We searched for the thickness of a film with (110) faces at which CsRbSnBr6 (F-43m) had a band gap of 1.492 eV, allowing a deviation of 0.009 eV. All runs used PBE in VASP 6.6.1. We could only run calculations at 3.9, 7.9, 11.8 and 15.7 Å, so we limited the search to these settings.

At 3.9 Å, the first calculation gave 1.968 eV. We had started at one end of the range, and the result there was already too high. Because no setting lay further out on that side, the search could only continue in the other direction. The next run used 7.9 Å and returned 1.714 eV. The last step went the right way but not far enough. We moved further, to 11.8 Å, and got 1.516 eV. Still short of the target, we kept going in the same direction to 15.7 Å. The result was 1.494 eV. This met the target of 1.492 eV within the tolerance, so we stopped.